**Selecting from crystals that contain lithium by formation energy**

We search 14 crystals that contain lithium for one with a formation energy of −0.8776 eV/atom to within 0.1000 eV/atom. Candidates are calculated one after another using MACE-MPA-0 in MACE.

The mean nearest-neighbour distance of each candidate is known from earlier calculations and is listed in the following table.

```
candidate,mean nearest-neighbour distance (Å)
Li2LaSn (Heusler),3.03
Li3Cd (Cu3Au type),2.96
LiCl (wurtzite),2.41
Na3LiI4 (P-43m),2.94
LiGa2Ag (P2/m),2.78
Li2AgAs (Cmcm),2.62
LiYHf2O6 (P4/mmm),2.19
LiPt7 (Fm-3m),2.77
LiPO2 (R-3m),2.12
Li2CdSiSe4 (I-4),2.43
LiMg2Ga (Heusler),2.89
LiAlTe2 (R3m),2.61
LiTi4TlO8 (F-43m),2.07
Li2GeO3 (Cmc2_1),1.83
```

The choice of the next candidate follows a tendency seen in earlier results for crystals that contain lithium, where a larger mean nearest-neighbour distance mostly goes with a higher formation energy.

1. The search begins with LiCl. Its formation energy is −1.9299 eV/atom.
2. The value falls short of the target, so we turn to a larger mean nearest-neighbour distance and calculate LiGa2Ag (2.78 Å), which yields −0.1884 eV/atom.
3. The last two results define a straight line that reaches the target at a mean nearest-neighbour distance of about 2.63 Å. The nearest candidate still available is Li2AgAs, with 2.62 Å, and its result is −0.4555 eV/atom.
4. From the last two results, a linear estimate suggests a mean nearest-neighbour distance of about 2.37 Å. We therefore calculate Li2CdSiSe4, whose mean nearest-neighbour distance of 2.43 Å is the closest left, and obtain −0.8367 eV/atom.

No further crystals need to be examined, since this one meets the target within the tolerance.